For Hf2Ti2CrC5 (R-3m), we look for the biaxial strain in the (0001) plane that brings the density to 8.92 g/cm³, allowing a tolerance of 0.02 g/cm³. Each run is a PET-OMat-S calculation in UPET 0.3.1. Keep in mind that runs are possible at -2, -1, 0, +1 and +2 % and at no other settings.

At -1 %, the first calculation yields 8.80 g/cm³.
The result is too low. Physics helps with the next choice here: stretching a crystal usually lowers its density. Following this, we move to -2 %, which gives 8.93 g/cm³.
This is within the tolerance, so the search ends here.
An interpolation between the runs places 8.92 g/cm³ exactly at about -1.92 %.